We look for the biaxial strain in the (11-20) plane that brings the minimum direct gap of AlCuO2 (P6_3/mmc) to 2.43 eV within 0.01 eV, using PBEsol in the unnamed plane-wave code. Runs are possible at -3.6, -2.4, -1.2 and 0 %, and at no other setting.

We start at 0 % and obtain 2.49 eV. We start at the end of the available settings, and the value comes out too high. The remaining settings all lie on one side, so we take -1.2 % next and find 2.46 eV. The last two runs, joined by a straight line, reach the target near -2.4 %. The run at -2.4 %, the nearest setting, returns 2.43 eV. We accept this result, since it falls within the tolerance around the target 2.43 eV. The search ends after three runs.